Out of 11 crystals of space group R-3, one with a band gap of 1.175 eV is sought, within 0.100 eV. Each candidate is calculated in turn with PBEsol in GPAW. The known mean atomic masses of the candidates are listed below.

```
candidate   mean atomic mass (u)
NiMo6Se8                   84.41
MnGeO3                     35.11
LiNbS3                     39.21
NiMo6S8                    59.39
BaNi2N2O8                  31.59
TiGeO3                     33.70
TiZnO3                     32.25
Ti3VS6                     38.69
NiMo6Te8                  110.35
CaSnF6                     34.10
Ba2Hf7Se16                111.51
```

Earlier results for crystals of space group R-3 show that those with a higher mean atomic mass mostly have a smaller band gap. This guides the choice of the next candidate.

1. The search starts with MnGeO3, which gives 0.950 eV.
2. Since the value is too low, BaNi2N2O8 is chosen next for its lower mean atomic mass, 31.59 u. It gives 1.199 eV.

This crystal is the one that was looked for, and the search ends after two runs.